# Locating a prescribed degree of spin polarisation near the Fermi level among crystals that contain lanthanum

Task: among 14 crystals that contain lanthanum, find one with a degree of spin polarisation near the Fermi level of 60.83 % (tolerance 3.00 %). Method: PBE, in SIESTA, one candidate per run.

Already available for all candidates is the mean atomic mass:

```
candidate   structure  mean atomic mass (u)
La2MnFeO6       Fm-3m                 48.46
La2CoNiSe6        R-3                 86.93
LaMnCo           Imma                 84.26
La2CrFeO6       Fm-3m                 48.17
La2NiS4        I4/mmm                 66.39
LaRu2BiO6          R3                 64.60
LaFePtGe2       I-4m2                107.02
La3TiO6          P3m1                 56.06
La2VCrO6       P4/mmm                 47.68
LaNi5          P6/mmm                 72.06
La2TiFeO6       Fm-3m                 47.75
La2FeMoSn2      P-4m2                111.17
La2FeMoGe2      P-4m2                 95.81
La2AlNiO6         R-3                 45.95
```

Earlier results for crystals that contain lanthanum show that those with a higher mean atomic mass mostly have a lower degree of spin polarisation near the Fermi level. This guides the choice among the candidates.

Starting with LaMnCo, the degree of spin polarisation near the Fermi level comes out as 16.07 %.

Too low, so a crystal with a lower mean atomic mass is next: La2MnFeO6, with mean atomic mass 48.46 u. It gives 99.56 %.

Estimate (straight line, last two results): mean atomic mass of 65.07 u. Remaining candidate closest to it: LaRu2BiO6, 64.60 u. Result: 68.21 %.

Linear estimate from the last two results: mean atomic mass about 68.40 u. Closest remaining candidate: La2NiS4, at 66.39 u. Result: 51.34 %.

After four runs, the search ends without a match. The results and the search rule place the required mean atomic mass between 64.60 u and 66.39 u, and none of the untried candidates falls in that range. The nearest value obtained is LaRu2BiO6's, 68.21 %.